**Finding a crystal with a set maximum zone-centre phonon frequency without LO shift among crystals of space group Pmn2_1**

We searched 9 crystals of space group Pmn2_1 for one with a maximum zone-centre phonon frequency without LO shift of 311.8 cm⁻¹ (within 10.0 cm⁻¹). Candidates were calculated one after another with PBE in VASP 6.6.1.

The volume per atom of each candidate was already known from earlier calculations and is listed below.

<table>
<tr><th>candidate</th><th>volume per atom (Å³)</th></tr>
<tr><td>Si3Ge</td><td>21.127</td></tr>
<tr><td>Ga2SeS</td><td>25.444</td></tr>
<tr><td>Al3AsP2</td><td>21.708</td></tr>
<tr><td>Li3BiO4</td><td>12.374</td></tr>
<tr><td>Si3C</td><td>14.922</td></tr>
<tr><td>CoCuSi2</td><td>12.566</td></tr>
<tr><td>Li3PO4</td><td>9.927</td></tr>
<tr><td>GaAlSb2</td><td>30.119</td></tr>
<tr><td>NiPdSi2</td><td>13.712</td></tr>
</table>

Earlier results had shown that, for crystals of space group Pmn2_1, the volume per atom and maximum zone-centre phonon frequency without LO shift mostly move in opposite directions, a larger volume per atom going with a lower maximum zone-centre phonon frequency without LO shift. This informed the choice. We started with NiPdSi2, which gave 416.9 cm⁻¹. Since the result was too high, we chose Si3C, with a larger volume per atom (14.922 Å³). Its result was 721.0 cm⁻¹. The result for Si3C moved away from the target, against the rule of thumb, so the volume per atom was not all that counted. The search went on. Since the result was too high, we chose Ga2SeS, with a larger volume per atom (25.444 Å³). Its result was 348.9 cm⁻¹. The value was above the target. We moved to a larger volume per atom and took GaAlSb2 (30.119 Å³), which gave 314.3 cm⁻¹. So this was the crystal in question, found after four runs.